Sought is the biaxial strain in the (0001) plane at which AlGaInSb3 (P3m1) has a volume per atom of 29.8 Å³ (within 0.1 Å³). Calculations with PBEsol in VASP are used for this. Runs can be performed at the following settings only: -3.6, -2.4, -1.2 and 0 %.

The search is started at -3.6 %, where 29.2 Å³ results.

Because stretching a crystal usually gives it more volume, a value that is too low indicates on which side the next setting should lie. The setting -2.4 % was taken and yielded 29.8 Å³.

The target of 29.8 Å³ is reached within the tolerance. No further settings were tried.